## Finding the right number of layers for the band gap of MoTeSe (R3m)

For MoTeSe (R3m), we want a band gap of 1.325 eV (within 0.070 eV) and ask which number of layers gives it. Calculations with LDA in CP2K 2026.2 were used to find out. The structures we used were relaxed beforehand with a different method, PBE+D3(BJ). The calculations could be done at 1, 2, 3 and 4 layers only.

We started at 4 layers and got 0.000 eV. The value from the first run, at the extreme setting, was too low. With only one direction left to go, we moved on to 2 layers. This run gave 0.730 eV.

Since the last step helped but did not reach the target, we continued to 1 layer, which gives 1.371 eV. That lies within the tolerance of the target, so no more runs are needed.